## Finding the biaxial strain in the (11-20) plane at which Zn2TeSe (P3m1) reaches a chosen mean nearest-neighbour distance

Our question concerns Zn2TeSe (P3m1): what biaxial strain in the (11-20) plane brings its mean nearest-neighbour distance to 2.486 Å, give or take 0.001 Å? To find out, we run PET-MAD-S 1.6 calculations in UPET. The calculations in this exercise can only be run at the following settings: -1.5, -1, -0.5 and 0 %.

At -0.5 %, where we start, the calculation gives 2.500 Å. Since the value is too high and stretching a crystal usually moves its atoms apart, there is no need to test settings on the other side. The next run, at -1.5 %, produces 2.486 Å. This lies within the tolerance of the target, so the search ends here.